I looked among 11 films that contain tin for a work function of 4.16 eV, within 0.02 eV. The work function was calculated for one candidate after another, with PBEsol in the unnamed code.

The table below lists the mean nearest-neighbour distance of each candidate, taken from earlier calculations.

\begin{tabular}{lrrr}
\hline
candidate & crystal structure & film & mean nearest-neighbour distance (Å) \\
\hline
InSnBi(100) & I4mm & 9.0 Å & 3.2088 \\
FeSn(10-10) & P6/mmm & 12.0 Å & 2.5728 \\
In5Sn(10-10) & R32 & 6.6 Å & 3.0742 \\
In3Sn(010) & Cm & 8.3 Å & 2.8543 \\
GeSn2C(10-10) & P6\_3mc & 10.1 Å & 2.3080 \\
GaSn2Bi3(001) & – & 10 Å, Ga at the surface & 2.9477 \\
Cu3Sn(0001) & P6\_3/mmc & 6.4 Å & 2.6141 \\
CaRu4Sn6(001) & I-42m & 14.7 Å & 2.6590 \\
YSn3(111) & Cu3Au type & 5.4 Å & 3.2479 \\
Hf5Sn6Sb4(0001) & – & 13 Å, Sb at the surface & 2.9358 \\
Si3Ge3Sn2C2(11-20) & R3m & 7.5 Å & 2.1404 \\
\hline
\end{tabular}

For films that contain tin, earlier results indicate that a larger mean nearest-neighbour distance mostly goes with a smaller value of work function, and I chose the candidates with this in mind.

My first calculation was for In5Sn(10-10). The result is 4.01 eV. Too low, so I looked for a smaller mean nearest-neighbour distance and took In3Sn(010) (2.8543 Å). The result is 4.17 eV. So this is the crystal that the search was meant to find, reached after two runs.